Finding a crystal with a given basal-plane phonon-limited resistivity at 300 K among crystals that contain platinum

Goal: a basal-plane phonon-limited resistivity at 300 K of 3.4 μΩ cm, within 0.4 μΩ cm. Candidates: 13 crystals that contain platinum. Method: r2SCAN in the unnamed code, one candidate per run.

Each candidate has a known Fermi velocity from earlier calculations. See the table.

```
candidate  structure  mean Fermi velocity (×10⁵ m/s)
NiCu2Pt       P4/mmm                             3.1
Pt3Ru         P4/mmm                             3.8
Pt2Rh         I4/mmm                             3.7
AgPt2         I4/mmm                             3.5
PdPt3         I4/mmm                             3.2
AuPt2         I4/mmm                             3.7
NbPtIrRu        P4mm                             4.4
PtRh          P4/nmm                             3.6
Pt3Mo         I4/mmm                             4.5
Au3Pt          P-6m2                             9.7
CuPt         WC type                             7.9
PtRu3          P-6m2                             5.2
AgPt3         I4/mmm                             2.9
```

The rule for crystals that contain platinum is simple. A higher Fermi velocity mostly comes with a lower basal-plane phonon-limited resistivity at 300 K. So Fermi velocity guides the search.

The calculation for NbPtIrRu comes first. It gives a basal-plane phonon-limited resistivity at 300 K of 13.0 μΩ cm. Too high. Next is CuPt, whose Fermi velocity is higher (7.9 ×10⁵ m/s). The result is 3.5 μΩ cm. So this is the crystal we wanted. It meets 3.4 μΩ cm.